We are looking for a crystal among 14 crystals of space group P4/mmm with a density of states near the Fermi level of 0.63 states/eV per atom, give or take 0.02 states/eV per atom. Each candidate is calculated in turn with PBE in GPAW 26.7.0. We start from the volume per atom of the candidates, which earlier calculations have already provided.

| candidate | volume per atom (Å³) |
|---|---|
| CoNiW2 | 13.472 |
| MnCdTe2 | 26.554 |
| Sr2NbSbO6 | 14.576 |
| ZrMoN2 | 11.077 |
| MnFeNi2 | 11.861 |
| YMn2Ge2C | 13.982 |
| CdPbSeS | 25.495 |
| MgGa6Pd | 19.056 |
| HgPt5P | 16.316 |
| Nb2SiN | 13.995 |
| TaWGe2 | 17.665 |
| NaHg4As3 | 25.300 |
| ScGa5Co | 16.363 |
| V2CN | 8.916 |

For crystals of space group P4/mmm, earlier results suggest that the volume per atom and the density of states near the Fermi level tend to move in opposite directions: a larger volume per atom mostly means a lower density of states near the Fermi level. That guides which candidate to try.

First up is ScGa5Co, with a density of states near the Fermi level of 0.31 states/eV per atom. That is too low, so we pick a crystal with a smaller volume per atom next: ZrMoN2, whose volume per atom is 11.077 Å³. It gives 0.66 states/eV per atom. From the last two results, a straight line suggests a volume per atom of about 11.530 Å³. Among the remaining crystals, MnFeNi2 with 11.861 Å³ is closest. It gives 0.78 states/eV per atom. MnFeNi2 does not follow the rule of thumb: its result moved away from the target. So the volume per atom is not everything, and we continue. To bring the value down, we choose a crystal with a larger volume per atom, namely Nb2SiN (13.995 Å³). The result is 0.62 states/eV per atom. Nb2SiN meets the target with 0.62 states/eV per atom, close enough to 0.63 states/eV per atom. That took four runs.